My aim was to find a crystal among 11 crystals with the wurtzite structure with an elastic constant C11 of 33.87 GPa, allowing a deviation of 4.00 GPa. Each candidate was calculated separately with CHGNet 0.3.0 in the chgnet package.

The table below lists the mean nearest-neighbour distance of each candidate, taken from earlier calculations.

```
candidate	mean nearest-neighbour distance (Å)
GaP	2.381
GaSb	2.687
AlSb	2.690
AlAs	2.480
AlP	2.385
MgS	2.467
CdO	2.231
InP	2.579
ZnS	2.362
InN	2.187
BP	1.964
```

Among crystals with the wurtzite structure, a larger mean nearest-neighbour distance mostly goes with a lower elastic constant C11, according to earlier results. This helped me decide which candidate to try.

The search started with MgS, whose elastic constant C11 turned out to be 56.65 GPa. The value was too high. I therefore picked InP, with a larger mean nearest-neighbour distance of 2.579 Å, and got 54.34 GPa. This was too high, so I chose a crystal with a larger mean nearest-neighbour distance next: GaSb, whose mean nearest-neighbour distance is 2.687 Å. It gave 36.27 GPa. So this is the crystal I was searching for, and I stopped at this point.